# Finding the pressure at which Sc3InO6 (Pm) reaches a given density

In this exercise, the pressure is varied until the density of Sc3InO6 (Pm) equals 4.656 g/cm³ within 0.010 g/cm³. The values are calculated with r2SCAN using VASP 6.6.1. Runs may be carried out at 0, 2, 4 and 8 GPa, and at no other settings.

The calculation at 0 GPa, our starting point, gives 4.548 g/cm³. Because pressure raises the density, a result that is too low tells us on which side of the current setting to look. The next run uses 2 GPa and yields 4.602 g/cm³. Drawing a straight line through the two most recent points, we expect the target at roughly 4.0 GPa. The closest setting we can use is 4 GPa. It gives 4.654 g/cm³. The result is within the tolerance, so the target of 4.656 g/cm³ is met and no further runs are needed.